**Locating the biaxial strain in the (010) plane at which Ge2TeSe (Pmn2_1) attains a given band gap**

The task is to find the biaxial strain in the (010) plane that brings the band gap of Ge2TeSe (Pmn2_1) to 0.237 eV within 0.020 eV. To this end, calculations were performed with LDA in GPAW with local orbitals. The structures used here were relaxed beforehand with r2SCAN+rVV10. Runs are possible at -1.2, 0, +1.2 and +2.4 % and at no other settings.

The initial run was made at 0 % and produced 0.447 eV. The value exceeds the target, but from one run it cannot be told which way to go. A second calculation at +2.4 % was carried out for this reason and yielded 0.692 eV. A linear estimate from the last two results places the target at about −2.1 %. The run was made at −1.2 %, the closest setting available, and yielded 0.238 eV. This lies within the tolerance of the target, and the search is concluded after three runs.